The search here runs through 9 crystals of four elements, looking for a band gap of 0.944 eV within 0.100 eV. Each candidate is calculated in turn with revPBE+D3(BJ), using CP2K. These values rest on structures that had already been relaxed with a different method, PBEsol. For every candidate, the mean atomic mass is known in advance, as follows.

```
candidate   structure  mean atomic mass (u)
GaAgTeS           R3m                 84.31
Al4GaInN6        P3m1                 31.38
AlGaInSb3        Imm2                 96.13
RbNaCO3          P3m1                 28.08
GaCu2BTe4         I-4                 89.75
KGaTeS            R3m                 67.12
GaCu2BS4          I-4                 41.98
BaSr3Si4N8         Cm                 39.04
BaSrSi2N4      Cmc2_1                 42.14
```

Guided by earlier results for crystals of four elements, the search relies on the finding that those with a higher mean atomic mass mostly show a smaller band gap.

1. Starting with BaSrSi2N4, the calculation gives 2.977 eV.
2. Since the value is above the target, GaAgTeS follows, its mean atomic mass of 84.31 u being higher. It returns 0.000 eV.
3. A linear estimate aims at a mean atomic mass of about 70.94 u, and KGaTeS, at 67.12 u, is the nearest candidate remaining. It gives 0.784 eV.

After three runs, the search ends without a match. Judging by the results so far and the rule that steered the search, the crystal being sought should have a mean atomic mass between 42.14 u and 67.12 u, yet none of the untried candidates falls in that range. The nearest result came from KGaTeS, at 0.784 eV.